# Selecting from crystals of space group R3m that contain sulfur by mean nearest-neighbour distance

We search among 11 crystals of space group R3m that contain sulfur for one with a mean nearest-neighbour distance of 2.140 Å within 0.010 Å, computing one candidate after the other with r2SCAN in VASP 6.6.1. The candidates and their known mean atomic masses:

| candidate | mean atomic mass (u) |
|---|---|
| Zn4CdS5 | 53.4 |
| TiRe3Te4S4 | 103.8 |
| HfTeS | 112.7 |
| Zn5Se2S3 | 58.1 |
| Cd5Se2S3 | 81.6 |
| Hg5Se2S3 | 125.7 |
| Zn3CdSe3S | 72.2 |
| Zn5Te4S | 86.9 |
| Be4CdS5 | 30.9 |
| Hg5Te4S | 154.5 |
| ZnCuTeS | 72.1 |

To choose candidates, we use a trend from earlier results: among crystals of space group R3m that contain sulfur, a higher mean atomic mass mostly comes with a larger mean nearest-neighbour distance. First we compute Hg5Se2S3 and find a mean nearest-neighbour distance of 2.601 Å. Since the value is too high, we choose Be4CdS5, with a lower mean atomic mass of 30.9 u, and obtain 2.136 Å. That matches the target 2.140 Å within the tolerance, and the search stops at this crystal after two runs.